## Tuning the change in volume per atom of SrSnO3 (Imma) by pressure

At which pressure does SrSnO3 (Imma) reach a change in volume per atom of -4.1 %, within 0.2 %? We determine this by r2SCAN calculations with VASP 6.6.1. For this question, only the settings 2.5, 5, 7.5 and 10 GPa are open to us in the runs.

We begin with 5 GPa, which yields -2.8 %. The result lies above the target. Since one run gives no direction, we probe at 7.5 GPa and get -4.1 %. The result is within the tolerance, which completes the search. In total we made two runs.